**Biaxial strain in the (001) plane as a control on the density of Ti5TlS8 (C2/m)**

The task is to find the biaxial strain in the (001) plane at which the density of Ti5TlS8 (C2/m) reaches 4.68 g/cm³, within 0.01 g/cm³, using PET-OMAD-S calculations in UPET 0.3.1. Only the settings -2.4, -1.2, 0, +1.2 and +2.4 % were available for the runs.

A first run is made at +2.4 % and gives 4.54 g/cm³.
It is known that stretching a crystal usually lowers its density. With the current value too low, this points to 0 %, and the result there is 4.66 g/cm³.
Moving in the right direction but falling short, the search continues at -2.4 %, which gives 4.77 g/cm³.
With the target bracketed by the runs at -2.4 % and 0 %, a setting in between, -1.2 %, comes next and yields 4.71 g/cm³.
None of the settings meets the tolerance. The results for -1.2 % and 0 %, which are neighbours, lie on either side of 4.68 g/cm³. Closest is 0 % with 4.66 g/cm³, and linear interpolation between the two places the target near -0.5 %.